Task: find the share of Cs replaced by Rb at which the longitudinal speed of sound of CsH (rock salt) reaches 2.621 km/s within 0.030 km/s, using PBEsol calculations in VASP 6.6.1. The available settings are 0, 25, 50, 75 and 100 %, and no others.

At 0 %: 2.366 km/s. Since the first run, at an end setting, already gave a value that is too low, only one side is left. Next: 50 %, giving 2.631 km/s. 50 % meets the target with 2.631 km/s. Total: two runs. By interpolation, exactly 2.621 km/s corresponds to about 48.1 %.